This search finds the biaxial strain in the (001) plane that gives Pb5Te4S (I4/mmm) a volume per atom of 34.7 Å³, within 0.1 Å³. Each run is a PET-OMat-S calculation in UPET. Only the settings -1.5, -0.75, 0, +0.75 and +1.5 % can be computed.

Run one, at 0 %: 33.8 Å³. The value so far is too low. Since stretching a crystal usually gives it more volume, the next run uses +0.75 %, which gives 34.3 Å³. The linear estimate from the last two runs is about +1.35 %. The closest setting available is +1.5 %, which gives 34.7 Å³. That result meets the target of 34.7 Å³ within the tolerance. The search stops after three runs.